Calculations with PBEsol in GPAW are made for one candidate at a time to find which of 10 crystals that contain copper has a maximum zone-centre phonon frequency without LO shift of 279.65 cm⁻¹ to within 6.00 cm⁻¹. The mean atomic mass is already known for all candidates and is listed as follows.

| candidate | structure | mean atomic mass (u) |
|---|---|---|
| Li2CuSn | F-43m | 49.03 |
| CoCu | CsCl type | 61.24 |
| CuRh | P-3m1 | 83.23 |
| AlCu2Ag | P4mm | 65.49 |
| TiAlCu | I4mm | 46.13 |
| Ga2Cu2TeS3 | C2 | 61.29 |
| Cu2IBr | R3m | 83.47 |
| AlCuAg | half-Heusler | 66.13 |
| CuBr | Pa-3 | 71.72 |
| InCuSe2 | P3m1 | 84.08 |

Earlier results for crystals that contain copper show that those with a higher mean atomic mass mostly have a lower maximum zone-centre phonon frequency without LO shift. This guides the choice of candidates. AlCuAg is calculated first and gives 243.83 cm⁻¹. Too low. Moving to a lower mean atomic mass, CoCu (61.24 u) is calculated and yields 284.10 cm⁻¹. This crystal meets the target, and no further candidates need to be checked.